A transverse speed of sound of 1.86 km/s, to within 0.08 km/s, is wanted from among 8 crystals of space group R-3m. The transverse speed of sound is worked out in MACE with MACE-MPA-0, one crystal at a time. The table lists the mean nearest-neighbour distance for each candidate, taken from earlier calculations.

```
candidate   mean nearest-neighbour distance (Å)
CoNiSi2Ge2                                 2.36
Ta2WB6                                     1.96
YAlN2                                      2.21
AgSnBi                                     2.89
Zn2HgO3                                    2.08
Ga4InN5                                    2.16
AlGa2In2N5                                 2.17
Nb3Al                                      2.81
```

Earlier results suggest a rule for crystals of space group R-3m. Those with a larger mean nearest-neighbour distance mostly show a lower transverse speed of sound, and the next candidate is picked accordingly.

The search starts with AlGa2In2N5, whose transverse speed of sound comes out at 3.85 km/s. Above the target, so the search moves to a larger mean nearest-neighbour distance. AgSnBi, with 2.89 Å, gives 0.97 km/s. Since the value is too low, Nb3Al is chosen for its smaller mean nearest-neighbour distance of 2.81 Å. Its result is 2.78 km/s. The search has come to an end with no match for 1.86 km/s. Judging by the results and the rule behind the search, the mean nearest-neighbour distance ought to be between 2.81 Å and 2.89 Å. None of the untried candidates sits in that band. Of those tried, AgSnBi was nearest, with 0.97 km/s.